Take TiTe2 (CdI2 type). We change its biaxial strain in the (0001) plane until the mean nearest-neighbour distance is 2.762 Å, within 0.001 Å. The calculations are PBE+D3(BJ), done in the unnamed code. The catch is that runs exist for 0, +1, +2 and +3 % and for nothing in between.

First try: 0 %. That gives 2.748 Å. Right now we are too low. From physics, stretching a crystal usually moves its atoms apart. So the next run should use +1 %. That run gives 2.755 Å. A linear estimate from the last two points puts the target near +2.0 %. We run at +2 %, the closest available setting. That gives 2.762 Å. This is close enough to 2.762 Å. We are done, after three runs.